### Screening crystals that contain indium by effective electron mass

Among 10 crystals that contain indium, one with an effective electron mass of 0.10 mₑ is sought, within 0.01 mₑ. The effective electron mass comes from LDA runs in CP2K, one candidate after the other. The table lists the band gap of each candidate, taken from earlier calculations.

| candidate | band gap (eV) |
|---|---|
| Al3GaIn2N6 (Cm) | 1.792 |
| ScGaIn2N4 (Cm) | 1.072 |
| Y2Sc2AlInN6 (P2/m) | 0.650 |
| YInO3 (R3c) | 2.682 |
| In2PBr (R3m) | 1.086 |
| GaInN2 (Pmc2_1) | 0.563 |
| InB5P3N3 (Amm2) | 0.300 |
| YScIn2N4 (P-1) | 1.068 |
| YSc2InN4 (C2/m) | 0.824 |
| AlGa2In2As5 (Cm) | 0.300 |

In earlier results for crystals that contain indium, band gap and effective electron mass mostly rise together. A candidate with a larger band gap is therefore expected to have a larger effective electron mass.

First: Al3GaIn2N6. Result: 0.22 mₑ. The last result is too high. A smaller band gap points to In2PBr (1.086 eV), which gives 0.22 mₑ. The result exceeds the target, so a crystal with a smaller band gap follows. InB5P3N3, with 0.300 eV, gives 0.10 mₑ. The result lies within the tolerance, so this is the crystal being sought.